At which biaxial strain in the (0001) plane does the in-plane stress of MgTe (wurtzite) come to 0.666 GPa, within 0.090 GPa? I answered this with calculations using PBE in GPAW 26.7.0. Only -1.5, -0.75, +0.75 and +1.5 % can be used as settings.

At -0.75 %, the first calculation yields -0.459 GPa. I found the value to be too low. As more stretching needs more tensile stress, the next setting to try was +1.5 %, and it gave 0.870 GPa. Because the results at -0.75 % and +1.5 % lie on either side of the target, I tried +0.75 % next. This gives 0.443 GPa. I could not find a setting within the tolerance. The target of 0.666 GPa falls between the results for the adjacent settings +0.75 % and +1.5 %. The nearest result is that of +1.5 %, 0.870 GPa. Linear interpolation between the two gives an estimate of about +1.14 % for the target.

I summarize every run from this section in the following table, in the order in which it was made.

| strain (%) | in-plane stress (GPa) |
|---|---|
| -0.75 | -0.459 |
| 1.5 | 0.870 |
| 0.75 | 0.443 |